# Control of the strain normal to the plane of Al2B3N5 (C2) through the biaxial strain in the (001) plane

I searched for the biaxial strain in the (001) plane at which the calculated strain normal to the plane of Al2B3N5 (C2) equals 1.425 % within 0.200 %. All runs used PET-OMAD-S in UPET 0.3.1. Only a fixed set of settings could be run, namely -3, -1.5, +1.5 and +3 %.

A first run at +3 % resulted in -1.698 %. It is known that a crystal that is stretched in a plane usually gets thinner across it. Because the current value was too low, this pointed to +1.5 % as the next setting, and the run there gave -0.834 %. The last two runs, joined by a straight line, point to about -2.4 %. I therefore calculated at -3 % and obtained 1.841 %. Since the target falls between the values at -3 % and +1.5 %, the next run was at -1.5 %, between the two. The result was 0.889 %. The search ended without a match. The target of 1.425 % falls between the results for the neighbouring settings -3 % and -1.5 %, but both lie outside the tolerance. I report -3 % as the closest, at 1.841 %, and linear interpolation places the target near -2.3 %.